Among 10 crystals that contain lithium, the aim is one with an effective hole mass of 1.405 mₑ, give or take 0.070 mₑ. The effective hole mass is calculated with PBEsol in Quantum ESPRESSO 7.5 for one candidate after another. Each candidate's band gap has been calculated before, and the values are listed below.

\begin{tabular}{lrr}
\hline
candidate & structure & band gap (eV) \\
\hline
Li3Sb & P6\_3/mmc & 0.4 \\
Li2ZnGeTe2Se2 & P1 & 1.3 \\
Li8GeSnO8 & Amm2 & 3.2 \\
LiMg4B3N6 & Im-3m & 1.3 \\
LiInH2F2 & R3m & 2.0 \\
LiO & P-62m & 1.9 \\
LiHF2 & R-3m & 8.1 \\
LiHS & Pmc2\_1 & 3.3 \\
LiCu3O2 & R-3m & 1.3 \\
Li2TaSbO6 & R-3 & 3.1 \\
\hline
\end{tabular}

A useful pattern holds for crystals that contain lithium in earlier results: a larger band gap mostly comes with a larger effective hole mass.

A calculation for Li8GeSnO8 opens the search and yields 1.498 mₑ.

Above the target, then. Next in line is Li2TaSbO6, chosen for its smaller band gap of 3.1 eV, and it gives 2.126 mₑ.

That result for Li2TaSbO6 does not fit the rule of thumb, showing that more than band gap is at play. More candidates remain to be tried. Since the value is above the target, LiO follows, its band gap of 1.9 eV being smaller. It returns 1.437 mₑ.

That matches the target of 1.405 mₑ, so this crystal is the one sought.